We are given 12 crystals that contain gallium and need one with an effective hole mass of 0.31 mₑ, to within 0.02 mₑ. Candidates are calculated one by one using r2SCAN in the unnamed code. For each candidate, the band gap from earlier calculations is listed here.

\begin{tabular}{lr}
\hline
candidate & band gap (eV) \\
\hline
Sc5GaN6 (P-6m2) & 1.379 \\
YSc3GaN5 (R3m) & 0.705 \\
AlGa2In3N6 (P31m) & 0.948 \\
AlGaInAs3 (Imm2) & 0.965 \\
GaInS3 (P6\_3/mmc) & 0.339 \\
Ga7BP8 (Pm) & 1.314 \\
Ga5InAs6 (P3m1) & 0.474 \\
AlGaCu2SeS3 (P1) & 1.509 \\
GaIn2AsP2 (Cm) & 0.848 \\
Ga5BP6 (Cm) & 1.464 \\
Al2GaInCu4O8 (C2/m) & 1.574 \\
AlGa4P5 (R3m) & 1.866 \\
\hline
\end{tabular}

For crystals that contain gallium, a larger band gap mostly goes with a larger effective hole mass, as earlier results show. We use this to choose. A first calculation on AlGaInAs3 returns 0.15 mₑ. To bring the value up, the next candidate has a larger band gap: Ga7BP8 (1.314 eV). It returns 0.30 mₑ. That result matches the target of 0.31 mₑ, and the search stops after two runs.